Picking out a crystal of wanted longitudinal speed of sound from crystals of three elements

Which of 12 crystals of three elements has a longitudinal speed of sound of 6.477 km/s, within 0.200 km/s? We calculate the longitudinal speed of sound one candidate at a time with MACE-MPA-0 in MACE. The table below lists the mean nearest-neighbour distance for each candidate, as known from earlier calculations.

| candidate | mean nearest-neighbour distance (Å) |
|---|---|
| Na2AgSn (P6_3/mmc) | 3.05 |
| Mg2GeO4 (P-3m1) | 1.87 |
| CoCuW6 (Pm-3) | 2.50 |
| NiCu4Ag (Cm) | 2.56 |
| MgSiAs2 (I-42d) | 2.45 |
| Cd3Hg2Te5 (R3m) | 2.88 |
| MnFePt6 (P4/mmm) | 2.76 |
| AlRuO3 (cubic perovskite) | 1.98 |
| Ga2SbP (P-4m2) | 2.48 |
| SrMnSn2 (I4/mmm) | 3.00 |
| Pd3PtSi4 (Pm) | 2.45 |
| SrTiO3 (R3m) | 2.05 |

For crystals of three elements, earlier results mostly pair a larger mean nearest-neighbour distance with a lower longitudinal speed of sound. Candidates are picked with this in mind.

1. A first run on NiCu4Ag yields 4.579 km/s.
2. Since the result falls short, the next pick has a smaller mean nearest-neighbour distance: SrTiO3 at 2.05 Å, yielding 6.600 km/s.

The search is therefore over: this crystal meets 6.477 km/s.